Search for the biaxial strain in the (0001) plane that gives BiSbTe2Se (R3m) the wanted volume per atom

For BiSbTe2Se (R3m), the biaxial strain in the (0001) plane was sought at which the calculated volume per atom equals 31.6 Å³ within 0.1 Å³. All runs used PBE+D3(BJ) in VASP. Runs are restricted to 0, +1.2, +2.4 and +3.6 %.

Starting at 0 %, the calculation yields 30.7 Å³. The value obtained so far is too low. Since stretching a crystal usually gives it more volume, the next run uses +2.4 %, which gives 31.3 Å³.

A linear estimate from the last two points puts the target near +3.6 %, so the next run is at +3.6 %, the closest available setting. It yields 31.6 Å³. That is close enough to 31.6 Å³, and the search concludes after three runs.